The search here runs through 13 crystals that contain selenium, looking for a maximum zone-centre phonon frequency without LO shift of 132.85 cm⁻¹ within 10.00 cm⁻¹. Each candidate is calculated in turn with PBE, using VASP. For every candidate, the mean nearest-neighbour distance is known from previous calculations:

| candidate | structure | mean nearest-neighbour distance (Å) |
|---|---|---|
| Zn2SeS | P6_3mc | 2.39 |
| MgPb2SeS2 | Immm | 2.83 |
| Sn4PbSe5 | I4/mmm | 3.01 |
| MgCd2TeSe2 | P3m1 | 2.67 |
| Li4PbSe2I2 | P4/mmm | 2.70 |
| HgCdSe2 | Pmn2_1 | 2.70 |
| Rb4SeS4 | P-43m | 2.83 |
| ZnSnSe2 | P4/mmm | 3.01 |
| Li6Se2ICl | P4/mmm | 2.61 |
| ZrTaSe2 | P-6m2 | 2.63 |
| HfSiSe4 | Cmmm | 2.53 |
| BaAg2Se2 | I4/mmm | 2.92 |
| ScTaPb2Se6 | Fm-3m | 2.76 |

Among crystals that contain selenium, a larger mean nearest-neighbour distance has mostly gone together with a lower maximum zone-centre phonon frequency without LO shift in earlier results, and that pattern guides the search. Starting with HgCdSe2, the calculation gives 174.31 cm⁻¹. Above the target, then. Next in line is ScTaPb2Se6, chosen for its larger mean nearest-neighbour distance of 2.76 Å, and it gives 272.77 cm⁻¹. That result for ScTaPb2Se6 does not fit the rule of thumb, showing that more than mean nearest-neighbour distance is at play. More candidates remain to be tried. Since the value is above the target, Sn4PbSe5 follows, its mean nearest-neighbour distance of 3.01 Å being larger. It returns 138.41 cm⁻¹. That matches the target of 132.85 cm⁻¹, so this crystal is the one sought.